This search looks for the pressure that brings the volume per atom of TiAl2CoNi2 (Amm2) to 12.30 Å³, to within 0.04 Å³, using PET-OMat-S in UPET. Because runs can only be performed at 0, 4, 8 and 12 GPa, the question comes down to choosing among these settings.

To begin with, a run at 8 GPa gives 12.06 Å³. So far the result is too low. Physics offers a guide here: pressure lowers the volume per atom. Following that hint, the next run uses 0 GPa and yields 12.64 Å³. A straight line through the last two runs reaches the target at about 4.7 GPa. The nearest available setting is 4 GPa, which gives 12.33 Å³. The result sits close enough to the target to count as a hit, and the search finishes after three runs.